At which biaxial strain in the (110) plane does the band gap of CsRb2ScF6 (I4/m) reach 7.942 eV, within 0.020 eV? We answer this with HSE06 calculations in VASP. Structures were taken from an earlier relaxation with r2SCAN. Runs are possible only at -2.4, -1.2, 0, +1.2 and +2.4 %.

First run: 0 %, giving 8.075 eV.

The value is above the target. To find the direction, we run at -2.4 % and get 8.191 eV.

A linear estimate from the last two runs puts the target near +2.8 %. We run at +2.4 %, the closest setting, and get 7.906 eV.

The target is bracketed by 0 % and +2.4 %. A run at +1.2 %, in between, gives 7.991 eV.

No available setting meets the target. The results for the neighbouring settings +1.2 % and +2.4 % bracket 7.942 eV, but both lie outside the tolerance. +2.4 % comes closest, at 7.906 eV. Between the two, a straight line gives about +1.9 %.